### Crystals that contain indium: crystal with a given band gap

We seek, among 11 crystals that contain indium, one whose band gap is 1.56 eV within 0.06 eV, calculating the band gap of one candidate at a time with PBE in SIESTA. The table gives the known mean atomic mass of each candidate.

| candidate | structure | mean atomic mass (u) |
|---|---|---|
| YInP2 | R-3m | 66 |
| ScInN2 | Fd-3m | 47 |
| Al3GaIn4S12 | R3 | 50 |
| Al3In2As3P2 | R3m | 60 |
| ScGaInN3 | Cm | 45 |
| InBP2 | R-3m | 47 |
| ScInAg2 | Heusler | 94 |
| YSc6InN8 | C2/m | 37 |
| Zn2Al3InO8 | R-3m | 32 |
| InCu2AuSn2 | I4mm | 113 |
| ZnInNiSn | P3m1 | 89 |

In earlier results for crystals that contain indium, the band gap is mostly smaller where the mean atomic mass is higher. This is used to select among the candidates. For InCu2AuSn2, the first candidate, the band gap is 0.00 eV. Since the last result is too low, the next candidate has a lower mean atomic mass: YInP2, at 66 u, giving 0.00 eV. Too low, so a crystal with a lower mean atomic mass is next: Zn2Al3InO8, with mean atomic mass 32 u. It gives 2.65 eV. Since the last result is too high, the next candidate has a higher mean atomic mass: Al3GaIn4S12, at 50 u, giving 0.95 eV. A straight line through the last two results puts the target at a mean atomic mass of about 44 u. Nearest among those left: ScGaInN3 (45 u), which gives 1.57 eV. The result matches the target 1.56 eV, so this is the crystal looked for. The search stops after five runs.